## Tuning the film height of GeBiSbTe4 (single layer) through the biaxial strain in its plane

To find the biaxial strain in its plane at which GeBiSbTe4 (single layer) attains a film height of 11.100 Å, within 0.010 Å, we performed a series of SevenNet-l3i5 calculations with SevenNet 0.13.0. Since runs are possible only at -0.5, 0, +0.5 and +1 %, the answer is restricted to these values.

Starting at 0 %, we obtain 11.140 Å. With the value above the target and only one run available, we probed the dependence with a calculation at -0.5 %, which gives 11.205 Å. From a linear estimate through the previous two runs, the target should lie at about +0.31 %. The closest setting that can be used is +0.5 %, and it gives 11.073 Å. Between the neighbouring settings 0 % and +0.5 % the result passes the target of 11.100 Å, yet neither setting gives a value within the tolerance, so the search concluded without a match. The nearer result belongs to +0.5 % (11.073 Å), and interpolating linearly suggests the target would be met at about +0.30 %.